## Searching over the pressure for a target band gap in ZnSiN2 (Pna2_1)

Here the aim is to adjust the pressure until the band gap of ZnSiN2 (Pna2_1) comes within 0.030 eV of 3.882 eV. Each run is a calculation with r2SCAN in VASP 6.6.1. The available settings are limited to 0, 5, 10, 15 and 20 GPa, and the answer must be sought among these.

The first run, at 5 GPa, gives 4.088 eV. So far the result is too high. To find out which direction lowers it, we try 0 GPa and obtain 3.899 eV. Since this value is close enough to the target of 3.882 eV, the search is complete. It took two runs.